Which strain along [010] under uniaxial stress brings the density of TiW4 (C2/m) to 16.07 g/cm³, within 0.01 g/cm³, was established by successive EAM calculations with LAMMPS. Only the settings -2.25, -1.5, -0.75 and 0 % can be examined, as the runs are restricted to these values.

At 0 %, the initial run yields 16.01 g/cm³.

Because stretching a crystal usually lowers its density, a result that is too low points to the side of the range where -1.5 % lies, and the run at that setting gave 16.12 g/cm³.

A linear estimate based on the two most recent runs places the target near -0.82 %, so the next calculation is made at -0.75 %, the closest available setting. It yields 16.07 g/cm³.

This lies within the tolerance, and the search ended there.